Calculations at the LDA level in VASP are used here to find at which strain along [010] under uniaxial stress the density of Ge4SN4O (Cm) equals 4.548 g/cm³, within 0.005 g/cm³. We can run the calculations at -2, -1, 0, +1 and +2 %, and at no other settings.

At 0 %, the first result is 4.600 g/cm³. At present the value is too high. Physics tells us that stretching a crystal usually lowers its density, so +2 % comes next. Its result is 4.549 g/cm³. The search is complete after two runs, since the value meets the tolerance.